This search looks for the strain along [100] under uniaxial stress that brings the density of Ga4InP5 (Imm2) to 4.16 g/cm³. A deviation of up to 0.01 g/cm³ is accepted. All runs use PBE in VASP. Calculations could be carried out at 0, +1.5, +3 and +4.5 % and at no other settings.

A first calculation at +1.5 % returns 4.13 g/cm³. The result so far is too low. It is known that stretching a crystal usually lowers its density. The next run therefore uses 0 %. It gives 4.16 g/cm³. This is close enough to the target value of 4.16 g/cm³. The search therefore ends.